Screening of crystals of space group I-4m2 for minimum direct gap

The search seeks, among 12 crystals of space group I-4m2, one with a minimum direct gap of 4.998 eV to within 0.200 eV, calculating each candidate in turn with HSE06 in VASP. Structural relaxation preceded the calculations and was done with PBE.

For each candidate the mean atomic mass is known beforehand:

| candidate | mean atomic mass (u) |
|---|---|
| In3As2P | 87.5 |
| YSc2InN4 | 43.7 |
| Al5As2P3 | 37.8 |
| Zr2SiGeO8 | 34.3 |
| Ga3Sb2P | 80.6 |
| YAgSO | 61.2 |
| ZrHfTi2O8 | 41.1 |
| NbAlSi2O8 | 25.3 |
| HfTiO4 | 48.4 |
| Zr2TiSiO8 | 32.2 |
| Al2GaP2N | 33.3 |
| Zn2CdS3 | 56.6 |

The choice is guided by earlier results for crystals of space group I-4m2, in which the minimum direct gap is mostly smaller where the mean atomic mass is higher.

The first candidate, In3As2P, gives a minimum direct gap of 0.468 eV.

Too low, so the search turns to a lower mean atomic mass, choosing YSc2InN4 (43.7 u), which gives 1.864 eV.

To raise the result, NbAlSi2O8, with a lower mean atomic mass of 25.3 u, is calculated next: 5.092 eV.

This crystal meets the criterion, and the search concludes after three runs.